This search looks for the share of Se replaced by Te at which the lattice parameter a of GeSe (single layer) comes to 4.131 Å, within 0.010 Å. Each run uses PBE in Quantum ESPRESSO. Only the values 0, 25, 50, 75 and 100 % can be sampled in the calculations.

The first run, at 25 %, gives 4.049 Å. The value is too low. A second run, at 0 %, is needed to see which way to go. It gives 3.975 Å. A linear estimate from the last two runs puts the target near 53 %. The closest setting is 50 %. It gives 4.134 Å. This value is close enough to the target. The search is complete after three runs.